### A search among crystals that contain chlorine for a chosen band gap

I searched 11 crystals that contain chlorine for a band gap of 1.733 eV, allowing 0.200 eV. The calculations were made with G0W0@LDA in ABINIT 10.8.3, one candidate after another. All structures had first been relaxed with PBEsol, and the calculations were made on those. For all candidates the mean atomic mass was already available, as follows:

```
candidate	structure	mean atomic mass (u)
CuCl	rock salt	49.50
RbBr2Cl	P4/mmm	70.18
KSr2AsCl2	P-6m2	60.03
LiCl	rock salt	21.20
K2AgCl3	P-3m1	48.74
PbClF	P4/nmm	87.22
AgCl	CsCl type	71.66
K2BrCl	P4/mmm	48.39
Tl2BrCl	P4/mmm	131.03
KPb2PCl2	P-6m2	92.56
CsPbCl3	cubic perovskite	89.29
```

Among crystals that contain chlorine, a higher mean atomic mass has mostly gone together with a smaller band gap in earlier results, and this guided the search.

1. The first candidate was KSr2AsCl2, for which the band gap came out as 0.880 eV.
2. This value is too low. A lower mean atomic mass was called for, so I chose CuCl, at 49.50 u, which gave 1.645 eV.

The search can stop here, as this crystal matches the target value, 1.733 eV.